We want to find the strain along [100] under uniaxial stress at which TiTaPb2O6 (P4/mmm) has a volume per atom of 12.669 Å³, allowing 0.006 Å³ either way. Each run is a calculation with PBEsol in Quantum ESPRESSO 7.5. Runs are available at -1, -0.5, 0, +0.5 and +1 % and at no other settings.

We start at 0 % and get 12.685 Å³. The result is too high, and stretching a crystal usually gives it more volume. Following that, we choose -1 % for the next run and obtain 12.623 Å³.

One result at -1 % is on one side of the target and one at 0 % on the other, so we try -0.5 % in between and get 12.655 Å³. None of the available settings gives a result within the tolerance. The target of 12.669 Å³ falls between the results for -0.5 % and 0 %, which are neighbours. The closest is -0.5 %, with 12.655 Å³. Linear interpolation between the two results suggests the target would be met at about -0.27 %.